The question addressed here is which share of Al replaced by Ga yields a lattice parameter a of 3.7078 Å for Al2SeS (single layer), within 0.0020 Å. It is answered by PET-OMat-S calculations in UPET 0.3.1. Only the settings 0, 33.3, 50, 83.3 and 100 % could be sampled in the runs.

A first run at 0 % gives 3.6885 Å.
Since the value at the extreme setting used first was too low, the search was continued on the only remaining side, with 50 %. A value of 3.7131 Å was obtained.
Assuming a linear dependence between the last two points, the target would be reached at about 39 %. At 33.3 %, the nearest setting available, 3.7074 Å is obtained.
This is within the tolerance of the target, 3.7078 Å, and the search was ended after three runs.